A target maximum zone-centre phonon frequency without LO shift among crystals of space group Cm

MACE-MPA-0 calculations in MACE are run on 14 crystals of space group Cm, one at a time, until one shows a maximum zone-centre phonon frequency without LO shift of 259.28 cm⁻¹ within 20.00 cm⁻¹. Each candidate's bulk modulus is already available from earlier calculations, as shown here.

| candidate | bulk modulus (GPa) |
|---|---|
| W5Si6Ge4 | 248.8 |
| Sc3Zn2InO8 | 139.6 |
| Sc2TiSiO7 | 137.5 |
| AlGa2InSe6 | 45.5 |
| AlGaBi2 | 44.3 |
| Y3TiO6 | 126.8 |
| Si3Ge3SnC | 62.1 |
| AlGaInAs3 | 61.5 |
| AlIn2As2P | 66.4 |
| Nb2AsP3 | 164.5 |
| In3AsPN | 69.9 |
| GaIn5As3N3 | 74.5 |
| HfTaNbN3 | 320.7 |
| Al4As2PN | 89.2 |

The choice follows a trend from earlier results for crystals of space group Cm: where the bulk modulus is higher, the maximum zone-centre phonon frequency without LO shift is mostly higher as well. AlGaInAs3 is calculated first and gives 328.25 cm⁻¹. This is too high, so the next candidate has a lower bulk modulus: AlGaBi2, at 44.3 GPa. It gives 245.72 cm⁻¹. That matches the target of 259.28 cm⁻¹, and the search among the crystals stops here.